The question is which of 14 films with (100) faces has an ionisation energy of 7.267 eV, within 0.100 eV. The ionisation energy is calculated for one candidate at a time with PBE in VASP 6.6.1.

Below, the candidates are listed with their mean nearest-neighbour distance, taken from earlier calculations.

| candidate | crystal structure | film | mean nearest-neighbour distance (Å) |
|---|---|---|---|
| Ga2SbP(100) | Pmn2_1 | 4.1 Å | 2.399 |
| KLi2PS4(100) | I-42m | 13.0 Å | 2.304 |
| AlGa4P5(100) | Imm2 | 5.8 Å | 2.359 |
| HfSnO4(100) | Cmmm | 10.3 Å | 2.037 |
| SnO2(100) | I-4 | 10.0 Å | 1.974 |
| WO3(100) | P4/ncc | 10.7 Å | 1.801 |
| GaInP2(100) | Pmn2_1 | 8.1 Å | 2.401 |
| LaCuTeO(100) | P4/nmm | 4.2 Å | 2.383 |
| Al2InAs2P(100) | Imm2 | 6.1 Å | 2.462 |
| Al5P4N(100) | Imm2 | 5.6 Å | 2.162 |
| Cd2HgTe3(100) | I-4m2 | 9.4 Å | 2.817 |
| Al3Ga2As3P2(100) | Imm2 | 4.0 Å | 2.352 |
| Al2GaAs2N(100) | Imm2 | 7.6 Å | 2.075 |
| MgNb2O6(100) | P-42_1m | 9.5 Å | 1.879 |

For films with (100) faces, earlier results suggest that a larger mean nearest-neighbour distance mostly goes with a lower ionisation energy, and the choice of candidates follows this. I start with AlGa4P5(100), which gives 5.476 eV. Below target. The next choice is SnO2(100), with a smaller mean nearest-neighbour distance of 1.974 Å, giving 7.914 eV. A straight line through the last two results puts the target at a mean nearest-neighbour distance of about 2.076 Å. Of those left, Al2GaAs2N(100) comes nearest (2.075 Å). It gives 5.200 eV. The last two results, on a straight line, call for a mean nearest-neighbour distance near 1.998 Å. HfSnO4(100) comes closest with 2.037 Å and gives 7.252 eV. That matches the target of 7.267 eV, and the search stops after four runs.